Sought: a crystal among 11 crystals that contain gallium whose band gap is 1.284 eV, within 0.050 eV. The band gap is obtained with LDA in GPAW 26.7.0, for one candidate at a time.

For each candidate, the mean nearest-neighbour distance had already been calculated. These values are collected in the table below.

```
candidate   structure  mean nearest-neighbour distance (Å)
GaSb            I-4m2                                2.806
GaS            I4/mcm                                2.463
Al5GaAs6         Pmm2                                2.439
Li2GaAu         F-43m                                2.635
GaAlP2         Pmc2_1                                2.349
GaSe             R-3m                                2.428
Ga2O3             R-3                                1.936
AlGaPN           P3m1                                2.023
LiGa2AgSe4        I-4                                2.435
YTiGa          P4/nmm                                2.787
GaBP2             R3m                                2.061
```

A trend known from earlier results for crystals that contain gallium was used: a larger mean nearest-neighbour distance mostly goes with a smaller band gap.

The first candidate is GaSe, and its band gap comes out as 0.634 eV.

A crystal with a smaller mean nearest-neighbour distance is required, as the last value is too low. GaAlP2, whose mean nearest-neighbour distance is 2.349 Å, yields 1.284 eV.

The target of 1.284 eV is matched within the tolerance by this crystal, and the search was closed after two runs.